In this example we search for a value of the biaxial strain in the (0001) plane. At that value, the volume per atom of InCuO2 (P6_3/mmc) should be 13.44 Å³, give or take 0.03 Å³. We use PET-OMAD-S in UPET for every run. Keep in mind that only a few settings are available. They are -3, -2, -1 and 0 %.

First we try 0 %. We obtain 13.65 Å³.
The current value is too high. Here the physics helps, since stretching a crystal usually gives it more volume. The next setting is therefore -2 %. It gives 13.28 Å³.
A straight line through the two latest points crosses the target at roughly -1.1 %. So we go to -1 %, the nearest setting. This gives 13.46 Å³.
That is what we wanted. The target of 13.44 Å³ is reached within the tolerance, and the search ends after three runs.